### Biaxial strain in the (001) plane needed for a given volume per atom in Ni6PtIrSi8 (Pm)

At what biaxial strain in the (001) plane does the volume per atom of Ni6PtIrSi8 (Pm) come to 13.19 Å³, within a tolerance of 0.03 Å³? Calculations with PET-OMat-S in UPET are used to find out. Calculations for this entry are available only at -2.4, -1.2, 0, +1.2 and +2.4 %.

Starting at 0 %, the calculation gives 12.91 Å³. Given that stretching a crystal usually gives it more volume, a result that is too low calls for a move toward +2.4 %. The run there gives 13.18 Å³. The value is close enough to the target of 13.19 Å³, which ends the search after two runs.